## Screening crystals of space group Cmm2 that contain sulfur for a target band gap

The search covers 9 crystals of space group Cmm2 that contain sulfur, with a target band gap of 1.827 eV and a tolerance of 0.040 eV. The band gap of one candidate at a time is calculated with HSE06@PBE in GPAW. The crystal structures had been relaxed beforehand with PBEsol.

The candidates and their known mean atomic mass are as follows.

| candidate | mean atomic mass (u) |
|---|---|
| MgCd3Se2S2 | 73 |
| Na2Cd3Se2S2 | 67 |
| NbAg3Te2S2 | 92 |
| Mg3HgSe2S2 | 62 |
| ZnCd3Te2S2 | 90 |
| ZnCd3Se2S2 | 78 |
| Mg3CdSe2S2 | 51 |
| Li3NbTe2S2 | 54 |
| Zn3CdSe2S2 | 66 |

In earlier results for crystals of space group Cmm2 that contain sulfur, the band gap is mostly smaller when the mean atomic mass is higher. This relation is used to select the next candidate.

For MgCd3Se2S2, the first candidate, the band gap comes out as 2.139 eV.

This is above the target, so the next candidate has a higher mean atomic mass: ZnCd3Se2S2, with a mean atomic mass of 78 u. It gives 1.817 eV.

This matches the target within the tolerance, so this crystal is the one sought.